# Search over biaxial strain in the (110) plane for a given density of AlRu (CsCl type)

Which biaxial strain in the (110) plane brings the density of AlRu (CsCl type) to 8.05 g/cm³, within 0.02 g/cm³? Calculations with vdW-DF3-opt2, done in Quantum ESPRESSO 7.5, settle this. Runs are possible only at -1.5, -0.75, 0, +0.75 and +1.5 %.

First run at +1.5 %. Result: 7.81 g/cm³.

The value so far is too low. Since stretching a crystal usually lowers its density, the next setting is +0.75 %. It gives 7.89 g/cm³.

A straight line through the last two runs reaches the target at about -0.75 %. The nearest available setting is -0.75 %. It gives 8.04 g/cm³.

This is within the tolerance. The search ends.